Which biaxial strain in the (110) plane brings the mean nearest-neighbour distance of LaAs (rock salt) to 3.0835 Å, within 0.0020 Å, can be answered with PBE calculations in GPAW, and that is what was done here. We can run the calculation at -1.5, -1, -0.5 and 0 % and at no other setting.

A first calculation at 0 % comes out at 3.0976 Å.

The value so far is too high, and since stretching a crystal usually moves its atoms apart, the next setting to try is -0.5 %, which gives 3.0821 Å. The result is within the tolerance, which ends the search after two runs.